## Searching over pressure for a target band gap in AlBN2 (Pmmn)

I looked for the pressure at which AlBN2 (Pmmn) has a band gap of 3.167 eV, allowing 0.010 eV either way, and used rev-vdW-DF2 in Quantum ESPRESSO 7.5 for every run. The settings are limited to 0, 2, 4 and 6 GPa, so any run has to use one of them.

At 0 GPa, the first run gave 3.384 eV.
My first run used a setting at one end of the available range, and its value was already too high. That left only the settings on one side, so I ran 4 GPa next, which gave 3.323 eV.
That moved toward the target without reaching it. I continued to 6 GPa and got 3.168 eV.
Since this lies within the tolerance, no further runs were needed. The search took three runs in total.